We now ask which of 12 crystals of three elements has a Debye temperature of 587.3 K, within 10.0 K, calculating the Debye temperature for one candidate at a time with PET-OMAD-S in UPET 0.3.1.

Before starting, we list the mean nearest-neighbour distance of each candidate, which is known from earlier calculations.

| candidate | mean nearest-neighbour distance (Å) |
|---|---|
| CaZn2As2 (P-3m1) | 2.598 |
| Cd2HgTe3 (P3m1) | 2.815 |
| SiGe2Sn3 (Imm2) | 2.580 |
| HfV3Si4 (Pm) | 2.451 |
| Sc2TeS2 (Immm) | 2.610 |
| ZrSnS4 (Imma) | 2.550 |
| SiGeSn2 (P2/c) | 2.559 |
| HfSi3C4 (Amm2) | 1.922 |
| Co3PdSi4 (R3) | 2.325 |
| VMo3C2 (Pc) | 2.051 |
| NbPt2Si3 (Pmc2_1) | 2.457 |
| TaSiGe (P4/nmm) | 2.596 |

Our choice is guided by earlier results for crystals of three elements, in which a larger mean nearest-neighbour distance mostly went along with a lower Debye temperature. We start with ZrSnS4, whose Debye temperature comes out as 298.2 K. As the last result is too low, we pick VMo3C2, whose mean nearest-neighbour distance of 2.051 Å is smaller, and find 582.7 K. This crystal thus meets the target of 587.3 K within the tolerance, and the search is complete after two runs.